For BaCu2Se2 (I4/mmm), the density should come to 6.596 g/cm³, within 0.006 g/cm³, and the task is to find the biaxial strain in the (001) plane that does this. Calculations are made with r2SCAN in VASP. The calculations can be set up at -1.5, -1, -0.5 and 0 %, and at no other settings.

First run: at 0 %, the value is 6.517 g/cm³. So far the result is too low. It is known that stretching a crystal usually lowers its density. That points to −0.5 % as the next setting, and it gives 6.554 g/cm³. Linearly, the last two runs point to about −1.07 %. The run at −1 %, as close as the settings allow, gives 6.593 g/cm³. That is close enough to the target of 6.596 g/cm³, and the search stops after three runs.